The target is a volume per atom of 13.113 Å³ for TaCo2Rh (P4/mmm), within 0.010 Å³. We calculate with PBE in SIESTA to locate the biaxial strain in the (100) plane that gives it. Runs are available at -0.75, 0, +0.75 and +1.5 % and at no other setting.

The first run, at 0 %, gives 13.018 Å³. With the value too low, the study turns to the side that the physics favours, because stretching a crystal usually gives it more volume. It runs +1.5 % and obtains 13.214 Å³.

A straight line through the two latest points meets the target near +0.73 %. At +0.75 %, the closest available setting, we obtain 13.114 Å³. The result lies within the tolerance, which ends the search after three runs.